We search for the biaxial strain in the (001) plane that gives Ti6CN5 (C2/m) a density of 5.30 g/cm³ within 0.02 g/cm³. The density is calculated with GFN1-xTB in tblite. Only the settings -3, -1.5, 0, +1.5 and +3 % are available for calculation.

Starting at 0 %, the result is 5.48 g/cm³. The last result was too high. The relevant physical fact is that stretching a crystal usually lowers its density. Accordingly, +3 % was chosen next. This run gave 5.30 g/cm³. This result matches the target of 5.30 g/cm³ within the tolerance. The search ends here, after two runs.